Goal: find which of 12 crystals of two elements has a mean nearest-neighbour distance of 1.80 Å, within 0.06 Å. The mean nearest-neighbour distance is calculated for one candidate at a time with PBEsol in VASP. The mean atomic mass is already known for every candidate and is listed below.

```
candidate     structure  mean atomic mass (u)
CuCl        zinc blende                 49.50
Co3Ir        Cu3Au type                 92.25
Ga2O3            P3_121                 37.49
NaBr        zinc blende                 51.45
CuW              P4/nmm                123.69
Si7C9              P3m1                 19.04
SrIn3        Cu3Au type                108.02
PbTe          NiAs type                167.40
Al2Ru      antifluorite                 51.68
Nb2B             I4/mcm                 65.54
CuSn2            I4/mcm                100.32
Al5Co              R-3c                 32.31
```

In crystals of two elements, mean atomic mass is a useful guide, since earlier results mostly pair a higher mean atomic mass with a larger mean nearest-neighbour distance.

The search begins with Al5Co, whose mean nearest-neighbour distance is 2.68 Å. The value lies above the target. A lower mean atomic mass is called for, and Si7C9, at 19.04 u, gives 1.76 Å. Found after two runs: this crystal is within the tolerance of the target value.